## Searching crystals of space group Pc for a target shear modulus

Our task is to find, among 9 crystals of space group Pc, a crystal with a shear modulus of 87.2 GPa, within 3.0 GPa. Each candidate is calculated in turn with SevenNet-l3i5, using SevenNet 0.13.0.

The table below gives the formation energy of every candidate, taken from earlier calculations.

| candidate | formation energy (eV/atom) |
|---|---|
| Mg2SiGeN4 | -0.9057 |
| HfSnS4 | -0.8033 |
| MgZnPI | -0.5634 |
| TiSnS4 | -0.6334 |
| ZrSnS4 | -0.7904 |
| HfGeO4 | -2.5442 |
| ZrGeO4 | -2.4416 |
| CaLi2ZrS4 | -1.5876 |
| Na2CaZrS4 | -1.5360 |

Since earlier results for crystals of space group Pc mostly pair a higher formation energy with a lower shear modulus, we can use the formation energy to steer the search among these candidates. The first candidate is CaLi2ZrS4, and the calculation gives a shear modulus of 20.7 GPa. To raise the result, a candidate with a lower formation energy is selected: HfGeO4 (-2.5442 eV/atom), giving 88.2 GPa. That falls within the tolerance, so the search ends here with this crystal after two runs.